Which biaxial strain in the (001) plane gives Ti4CN3 (Cmmm) the strain normal to the plane I wanted

I searched for the biaxial strain in the (001) plane at which the strain normal to the plane of Ti4CN3 (Cmmm) comes to -0.6 %, with a tolerance of 0.1 %, running PBEsol in VASP 6.6.1. I can only run the calculations at -2, -1, +1 and +2 %, so the answer has to come from one of those settings.

First I tried -1 %. That gives 0.6 %. At this point the value is too high. Since a crystal that is stretched in a plane usually gets thinner across it, I moved to +1 %, which gave -0.6 %. So +1 % does it, with -0.6 %, close enough to -0.6 %. It took two runs.